For SnPS3 (P2_1/c), the question is at which biaxial strain in the (001) plane the volume per atom reaches 24.09 Å³, within 0.03 Å³. Calculations with PBE in VASP answer it one run at a time. Only the following settings can be computed: -0.75, 0, +0.75 and +1.5 %.

The first run, at 0 %, gives 24.27 Å³. With the current result too high, physics offers a clear hint: stretching a crystal usually gives it more volume. Following that hint, the search moves to -0.75 %, which gives 24.11 Å³. At -0.75 % the result is 24.11 Å³, which meets the target of 24.09 Å³. The search took two runs.